### Finding the pressure that gives GeSe (rock salt) the wanted lattice parameter a

Our goal here: a lattice parameter a of 5.6616 Å for GeSe (rock salt), within 0.0040 Å, by choosing the right pressure. All runs are done with MACE-MPA-0 in MACE 0.3.16. The available settings are 0, 1, 2 and 3 GPa. Nothing in between can be computed.

Our starting point is 3 GPa, with a result of 5.5780 Å. It helps to remember that pressure usually shortens the lattice parameters. Our value is too low, so 1 GPa is the next setting on the right side, and it gives 5.6326 Å. Fitting a straight line to the last two points gives about -0.1 GPa. The closest setting we can use is 0 GPa, with a result of 5.6620 Å. The result lies within the tolerance, which completes the search.